The question is at what biaxial strain in the (0001) plane the isotopically pure lattice thermal conductivity at 300 K of MgMoN2 (P6_3/mmc) reaches 74.58 W/(m K), to within 2.00 W/(m K). It is answered by calculations with PET-MAD-S 1.6 in UPET. Worth bearing in mind that runs are limited to -2, -1, 0, +1 and +2 %.

First run at 0 %: 61.51 W/(m K). The value is below the target. With only one point the direction is unknown, so we try −2 %, which gives 78.57 W/(m K). Between −2 % and 0 % the value passes the target, so −1 % is tried next. Result: 69.84 W/(m K). No setting hits the target. −2 % and −1 % are neighbours and 74.58 W/(m K) lies between their results, but neither is within the tolerance. Closest is −2 % at 78.57 W/(m K). A straight line between the two reaches 74.58 W/(m K) at about −1.5 %.